## Tuning the electron affinity of ZnSnBr6 (single layer) by biaxial strain in its plane

The aim here is to find the biaxial strain in its plane at which the electron affinity of ZnSnBr6 (single layer) reaches 4.79 eV, within 0.01 eV. The calculations use HSE06 in VASP 6.6.1. We took the crystal structures as relaxed beforehand with PBEsol. Calculations were possible only at 0, +1, +2 and +4 %.

Our first run is at 0 %, and it comes out at 4.74 eV.

With the first run at an extreme setting and its value too low, every remaining setting lies on one side of it. Of these, we take +2 % next, and it gives 4.85 eV.

A straight line through the last two runs reaches the target at about +0.9 %. The nearest available setting is +1 %, which gives 4.79 eV.

That is close enough to the target of 4.79 eV, and the search stops after three runs.

For reference, every run from this section is collected in the following table, in the order it was carried out.

| strain (%) | electron affinity (eV) |
|---|---|
| 0 | 4.74 |
| 2 | 4.85 |
| 1 | 4.79 |